I had 13 point defects in crystals that contain nitrogen and wanted one with a defect formation energy of 3.617 eV, give or take 0.200 eV. Using PET-MAD-S 1.6 in UPET 0.3.1, I calculated the defect formation energy for one candidate after another.

Earlier calculations already give the outward shift of the neighbours of each candidate, and I have collected them in the table below.

| candidate | crystal structure | defect | mean outward shift of neighbours (Å) |
|---|---|---|---|
| Ga2PN | R3m | Ga-on-P antisite, cell of 28 atoms | 0.046 |
| TaRuN | P4/nmm | N vacancy, cell of 23 atoms | -0.049 |
| HfTiMo2N2 | Pm | Mo-on-Hf antisite, cell of 24 atoms | -0.038 |
| Ti2N | I4_1/amd | Ti vacancy, cell of 29 atoms | 0.034 |
| SiGe5N8 | R-3m | N vacancy (next to 4 Ge), cell of 27 atoms | -0.027 |
| Ga4AsPN2 | P3m1 | Ga vacancy (next to 3 As and 1 P), cell of 31 atoms | -0.278 |
| TaNb2N3 | P-6m2 | Nb vacancy, cell of 23 atoms | 0.093 |
| Ta4N5 | I4/m | N vacancy (5-fold site), cell of 35 atoms | -0.025 |
| Hf4CN2 | Cmme | N vacancy (site 2 of 2), cell of 27 atoms | 0.041 |
| TaMo7N8 | P3m1 | N vacancy (site 4 of 4), cell of 31 atoms | -0.041 |
| ZrNbN2 | P-3m1 | Zr vacancy, cell of 31 atoms | 0.068 |
| ScAlN2 | Cm | Sc vacancy (site 3 of 3), cell of 35 atoms | 0.103 |
| TaW2Mo2N5 | P-6m2 | Mo vacancy, cell of 39 atoms | 0.040 |

For point defects in crystals that contain nitrogen, earlier results show a clear tendency: a larger outward shift of the neighbours mostly comes with a higher defect formation energy. I let this guide the choice.

1. The search opens with the N vacancy in Hf4CN2, whose defect formation energy turns out to be 3.911 eV.
2. The result is above the target, so I picked the Ti vacancy in Ti2N, whose outward shift of the neighbours is smaller at 0.034 Å. It gives 3.743 eV.

So this is the crystal the search was meant to find.